Finding the share of N replaced by C that gives TaN (WC type) a chosen lattice parameter a

At what share of N replaced by C does the lattice parameter a of TaN (WC type) reach 2.9743 Å, to within 0.0050 Å? We answer this with calculations using r2SCAN in VASP 6.6.1. Only the settings 0, 33.3, 66.7 and 100 % are open to calculation, and no values in between can be tried.

Our first calculation is made at 66.7 %. It gives 3.0120 Å. The value is too high, but from one run we cannot tell the direction. So we try 100 %, which gives 3.0493 Å. Drawing a straight line through the last two results, we expect the target at roughly 33 %. We run at 33.3 %, the closest available setting, and obtain 2.9757 Å. This meets the tolerance, and no further runs are needed.